So, for SiC (R3m): which biaxial strain in the (0001) plane brings its in-plane stress to 5.22 GPa, to within 1.00 GPa? We'll work it out with PBEsol, using VASP. Keep in mind that the choices are -1.6, -0.8, +0.8 and +1.6 %. We can't do a run at any other setting.

Starting at -0.8 %, we get -4.93 GPa. We know that more stretching needs more tensile stress. With the current value too low, the sensible next step is +0.8 %, and that gives 4.61 GPa. That lands inside the tolerance around the target of 5.22 GPa, so we stop.